Calculations with PBE in SIESTA determine at which thickness of a film with (11-20) faces the work function of TaN (WC type) comes to 4.040 eV within 0.010 eV. The available settings are limited to 4.4, 5.8, 7.3 and 8.7 Å.

Our starting point is 4.4 Å, with a result of 3.803 eV. Since the first run starts from the edge of the range and gives too low a value, the search can only move one way. The run with 7.3 Å follows and gives 4.086 eV. The runs at 4.4 Å and 7.3 Å fall on either side of the target. We choose 5.8 Å, between them, and find 4.046 eV. This lies within the tolerance of the target, and the search ends here.